For Ti3Nb2V2N7 (R3m), we search for the pressure that yields a lattice parameter a of 3.003 Å, allowing a deviation of 0.003 Å. Each trial is a calculation with SevenNet-l3i5 in SevenNet. For this question we are restricted to runs at 0, 5, 10 and 20 GPa.

Starting at 0 GPa, we obtain 3.029 Å. The result up to this point is too high. It is known that pressure usually shortens the lattice parameters, so the setting has to be shifted accordingly, and with 5 GPa the calculation gives 3.015 Å. If the last two results are joined by a straight line, the target falls at about 9.3 GPa. The closest setting on offer is 10 GPa, which gives 3.002 Å. This lies within the tolerance of the target, so the search ends here.